Which of the crystals that contain niobium has the wanted longitudinal speed of sound

Out of 15 crystals that contain niobium, we want the one with a longitudinal speed of sound of 3.613 km/s, within 0.200 km/s. Calculations use PET-OMat-S in UPET 0.3.1 and treat one candidate at a time. Previous calculations have already given the volume per atom of all candidates, summarised below.

```
candidate    structure  volume per atom (Å³)
Nb3AlRhMo3        Pmm2                16.390
Nb5VCoRh          Pmm2                16.321
TiTaNbN3          P3m1                10.499
Nb6MoN7           R-3m                10.934
TaNbAl12W2        Pmmm                15.591
NbW6              C2/m                16.421
NbAlC2          P4/mmm                10.752
NbP             I4_1md                16.154
NbInBi              Cc                24.137
TaNb3P2N2           Pm                13.761
Cs4NbBiCl12       R-3m                37.202
ZrNbSiGe          Pmm2                17.735
Ta2Nb3CN4         Amm2                11.163
Ta2NbCo9         P-3m1                12.038
TiNb2CN2          Amm2                10.904
```

For crystals that contain niobium, earlier results suggest a simple rule: a larger volume per atom usually means a lower longitudinal speed of sound. We let this rule steer the search.

1. The first candidate is Nb3AlRhMo3, and its longitudinal speed of sound comes out as 6.026 km/s.
2. The value exceeds the target, so NbInBi, with a larger volume per atom of 24.137 Å³, comes next and gives 3.644 km/s.

We have found the crystal we were looking for, after two runs.